Looking among crystals that contain selenium for one with a given heat capacity at 300 K

The question is which of 9 crystals that contain selenium has a heat capacity at 300 K of 22.6 J/(K·mol of atoms), within 0.1 J/(K·mol of atoms). The heat capacity at 300 K is calculated for one candidate at a time with PBEsol in VASP.

Here are the values of mean nearest-neighbour distance for the candidates, all from earlier calculations:

```
candidate	structure	mean nearest-neighbour distance (Å)
Na2Se	antifluorite	2.93
MgCdSe2	R3m	2.59
SnPbTeSe	R3m	3.05
Cd3TeSe2	P-3m1	2.85
FeSe2	Pa-3	2.36
InAgSe2	R-3m	2.79
YTaSe4	P2/c	2.57
ZrSe	WC type	2.72
MgBeSe2	P3m1	2.31
```

Since earlier results for crystals that contain selenium show that a larger mean nearest-neighbour distance mostly comes with a higher heat capacity at 300 K, that relation is used to decide which candidate to try.

1. The search begins with Na2Se, for which the heat capacity at 300 K is 24.7 J/(K·mol of atoms).
2. As the result lies above the target, the search continues with YTaSe4, where the mean nearest-neighbour distance is smaller at 2.57 Å, and obtains 24.0 J/(K·mol of atoms).
3. That is too high, so the next candidate should have a mean nearest-neighbour distance that is smaller: MgBeSe2, with 2.31 Å. It gives 21.9 J/(K·mol of atoms).
4. A linear estimate from the last two results points to a mean nearest-neighbour distance of roughly 2.40 Å. The nearest remaining crystal is FeSe2 (2.36 Å), and its result is 22.9 J/(K·mol of atoms).

Going by the results so far and the rule that guided the search, the crystal we want should have a mean nearest-neighbour distance somewhere between 2.31 Å and 2.36 Å, but none of the candidates still untried falls in that range. The closest result came from FeSe2, at 22.9 J/(K·mol of atoms), so this is where the search ends after four runs.